# The band gap of crystals that contain nitrogen: a search for a wanted value

Among 11 crystals that contain nitrogen, we look for one whose band gap is 3.947 eV, to within 0.080 eV. Each candidate is calculated separately with r2SCAN, using VASP 6.6.1. Before these calculations, the structures were relaxed with a different method, PBEsol. The following table shows the mean atomic mass for all candidates, taken as known.

| candidate | mean atomic mass (u) |
|---|---|
| NbN (I4_1md) | 53.46 |
| HfSiGeN4 (Cc) | 47.89 |
| GaIn5N6 (P3m1) | 60.66 |
| LuSc2N3 (P-3m1) | 51.15 |
| Li2TaNb3In2N8 (C222) | 50.95 |
| ZrTaW4N6 (P3m1) | 90.96 |
| LuGaN2 (P4/mmm) | 68.18 |
| InBN2 (P-4m2) | 38.41 |
| GaGeN2 (P6_3/mmc) | 42.59 |
| Al5GaN6 (P3m1) | 24.06 |
| Nb2CN (Amm2) | 52.96 |

In earlier results for crystals that contain nitrogen, crystals whose mean atomic mass is higher mostly have a band gap that is smaller. This gives us a reasonable order in which to try the candidates.

We start the search with ZrTaW4N6 and obtain 0.000 eV. That lies below the target, so we look for a lower mean atomic mass. The choice is InBN2, whose mean atomic mass is 38.41 u, and the result is 1.123 eV. The result is below the target. We therefore choose a candidate with a lower mean atomic mass, namely Al5GaN6 at 24.06 u, and obtain 4.000 eV. With this, the target of 3.947 eV is met, and the search among the crystals ends.